To find the pressure that brings the lattice parameter b of AlIn3As3P (Pm) to 4.13 Å, within a tolerance of 0.01 Å, a sequence of PBE calculations was run with GPAW. Calculations are available only at 0, 1.5, 3, 4.5 and 6 GPa, so the answer has to be drawn from these settings.

The first run, at 0 GPa, gives 4.25 Å. The result so far was too high, and since pressure usually shortens the lattice parameters, the next run used 3 GPa, which gave 4.18 Å. Linear estimation from the two most recent results places the target near 5.1 GPa. The closest setting on offer is 4.5 GPa, where the result is 4.15 Å. A linear estimate based on the two latest runs gives roughly 5.5 GPa, and the calculation at the closest available setting, 6 GPa, returns 4.13 Å. As this result falls within the tolerance around the target of 4.13 Å, the search stopped at this point.